We seek the biaxial strain in the (0001) plane for which the band gap of Si2Ge (P-3m1) equals 0.141 eV within 0.020 eV. The calculations are done with PBEsol using GPAW. The set of possible settings was limited to 0, +1.2, +2.4 and +3.6 %.

At 0 %, the calculation yields 0.449 eV. Since the first setting lies at one end of the range, a result that is too high leaves only one side open. The search moves to +1.2 %. This run gives 0.426 eV.

The target has not yet been reached in this direction. We go on to +2.4 %. The result is 0.361 eV. The result moved toward the target but fell short. We continue to +3.6 %. This gives 0.146 eV. The tolerance is met, and the search stops after four runs.

The runs described above are summarised here in the order in which they were performed.

| strain (%) | band gap (eV) |
|---|---|
| 0 | 0.449 |
| 1.2 | 0.426 |
| 2.4 | 0.361 |
| 3.6 | 0.146 |